One of 11 crystals that contain molybdenum is to be found whose density is 13.1 g/cm³, to within 0.3 g/cm³. TM calculations in VASP 6.6.1 treat one candidate at a time. Each candidate's mean atomic mass, known in advance, is given below.

| candidate | mean atomic mass (u) |
|---|---|
| Sr2MoO4 (I4/mmm) | 47.88 |
| Al3Mo4 (P6/mmm) | 66.39 |
| MoSiGe (F222) | 65.55 |
| Sr4WMoO8 (Cmmm) | 54.16 |
| NbPtMo2 (P4/mmm) | 119.97 |
| ZrMo3CN3 (Amm2) | 54.14 |
| TaMo2N3 (R32) | 69.15 |
| AlMo3 (Pm-3n) | 78.71 |
| AlMo3 (Fm-3m) | 78.71 |
| WMoSi4 (P4/nmm) | 65.36 |
| IrRuWMo (Pmmm) | 143.27 |

Since earlier results for crystals that contain molybdenum mostly pair a higher mean atomic mass with a higher density, the search is guided by the mean atomic mass.

The search starts with ZrMo3CN3, which gives 8.5 g/cm³. The value falls short of the target, so the choice moves to a higher mean atomic mass. AlMo3 (Pm-3n) (78.71 u) gives 8.7 g/cm³. Too low, so next a crystal with a higher mean atomic mass: NbPtMo2, at 119.97 u. It gives 12.6 g/cm³. Since the value is too low, the next candidate has a higher mean atomic mass: IrRuWMo, with 143.27 u. Result: 16.2 g/cm³. All four runs are done, and none gives the wanted crystal. By the search rule and the results, its mean atomic mass should be between 119.97 u and 143.27 u, but no untried candidate falls there. The closest result was 12.6 g/cm³, for NbPtMo2.